Candidates are drawn from 14 crystals that contain arsenic, and for each in turn the minimum optical phonon frequency is calculated with MACE-MPA-0 in MACE. The aim is a value of 86 cm⁻¹, within 4 cm⁻¹. Earlier calculations give the bulk modulus of every candidate, as set out in the following table.

```
candidate    structure  bulk modulus (GPa)
Al5Ga5As2C6       P3m1                 117
In5AsP4            R3m                  65
AuSnAs              C2                  38
Al3B3AsP5         Pmm2                  79
Al2GaIn4As7        R3m                  56
LiGaAsI            R3m                  31
CrCoAsP           P3m1                 115
Al2GaAsN2         Imm2                 119
Al8AsP7           Pmm2                  96
InBSbAs           Pmm2                  56
AlGa2BAs4           Pm                  70
Mg4As2O9           P-3                 140
GaIn3SbAs3        Amm2                  47
BeGeAsP            R3m                  85
```

The choice is guided by earlier results for crystals that contain arsenic, in which a higher bulk modulus is mostly accompanied by a higher minimum optical phonon frequency.

Starting with Al3B3AsP5, one obtains 76 cm⁻¹. With the result below the target, BeGeAsP follows, having a bulk modulus of 85 GPa, which is higher. Its result is 86 cm⁻¹. That result is within the tolerance, and this crystal is therefore the one sought.